### Searching crystals that contain vanadium for a wanted net spin moment per atom

I am looking for a crystal among 11 crystals that contain vanadium whose net spin moment per atom is 0.18 μB, within 0.03 μB. Each candidate is calculated in turn with HSE06 in the unnamed code.

Earlier calculations already give the mean nearest-neighbour distance for every candidate. These values are collected in the following table.

| candidate | structure | mean nearest-neighbour distance (Å) |
|---|---|---|
| Hf3VCo4 | Im-3m | 2.719 |
| V3Al | Pm-3n | 2.453 |
| HfV3Co4 | Im-3m | 2.594 |
| TiVO4 | Pmn2_1 | 1.860 |
| Mg2VO3 | Immm | 2.091 |
| V2Zn5Al | C222 | 2.701 |
| VO2 | rutile | 1.904 |
| VPt | CsCl type | 2.715 |
| ZrTiV2O8 | P1 | 1.838 |
| HfVSn2O8 | Immm | 1.986 |
| HfVF6 | Fm-3m | 2.011 |

The choice is guided by earlier results for crystals that contain vanadium. In these, crystals with a larger mean nearest-neighbour distance mostly also have a larger net spin moment per atom. First candidate: VPt, with a net spin moment per atom of 1.46 μB. Since the value is too high, a smaller mean nearest-neighbour distance is needed. ZrTiV2O8 has 1.838 Å and gives 0.17 μB. This is the crystal that was looked for, so the search ends here.